## Ionisation energy as a selection criterion for films with (001) faces

The task is to find, among 11 films with (001) faces, one with an ionisation energy of 6.858 eV ± 0.100 eV. The candidates are calculated one after another with PBEsol in Quantum ESPRESSO 7.5. Values of band gap, known from earlier calculations, are as follows for each candidate.

| candidate | crystal structure | film | band gap (eV) |
|---|---|---|---|
| AlGaSi2O7(001) | – | 9 Å, Ga at the surface | 4.064 |
| SnF2(001) | P2_12_12_1 | 8.2 Å | 3.604 |
| Li2TiF6(001) | P4_2/mnm | 4.5 Å | 4.811 |
| AlN(001) | rock salt | 18.2 Å | 3.426 |
| Ca3AsN(001) | Pnma | 13.3 Å | 0.522 |
| MgS(001) | rock salt | 12.9 Å | 2.700 |
| GaN(001) | – | 8 Å, Ga at the surface | 0.314 |
| Ba2ZnO3(001) | C2/c | 12.4 Å | 2.414 |
| ZnSnO3(001) | C2/m | 17.7 Å | 1.337 |
| NaCl(001) | rock salt | 11.2 Å | 5.014 |
| ZnSn2O5(001) | Cmcm | 10.3 Å | 0.841 |

Among films with (001) faces, earlier results show a common trend: the larger the band gap, the higher the ionisation energy, in most cases. This trend directs the search.

First, Ca3AsN(001) is calculated, with an ionisation energy of 2.044 eV.

A candidate with a larger band gap should bring the value up. The next one is Li2TiF6(001), whose band gap is 4.811 eV, and it gives 8.415 eV.

A straight line through the last two results puts the target at a band gap of about 3.763 eV. Of the remaining candidates, SnF2(001) comes nearest (3.604 eV) and gives 5.784 eV.

The last two points, taken on a straight line, give about 4.097 eV as the band gap for the target. The nearest remaining crystal is AlGaSi2O7(001), at 4.064 eV, and it yields 6.812 eV.

Its result lies within the tolerance, so this is the crystal that was looked for.